Which pressure gives MgZnO2 (C2/m) the density we want

At what pressure does the density of MgZnO2 (C2/m) come to 5.40 g/cm³, to within 0.01 g/cm³? I looked for it with SevenNet-0, run in SevenNet 0.13.0. At the moment the only settings I can compute are 0, 2.5, 5, 7.5 and 10 GPa.

At 5 GPa, the first result is 5.26 g/cm³.

Right now the value is too low. Since pressure raises the density, I moved to 10 GPa. The value there is 5.39 g/cm³.

This one is within the tolerance. The search is finished.